The target is a lattice parameter a of 2.8726 Å for Ag (hcp), with a tolerance of 0.0020 Å. The pressure is varied, and each setting is calculated with r2SCAN in the unnamed plane-wave code. Only the values 0, 1.5, 3 and 4.5 GPa can be sampled in the calculations.

The starting point is 0 GPa. It gives 2.8845 Å. The value is too high at this point. We moved to 3 GPa, since pressure usually shortens the lattice parameters. The new value is 2.8594 Å. A linear estimate from the last two runs puts the target near 1.4 GPa. The closest setting is 1.5 GPa. It gives 2.8714 Å. The value is within the tolerance. No further runs are needed. The search took three runs.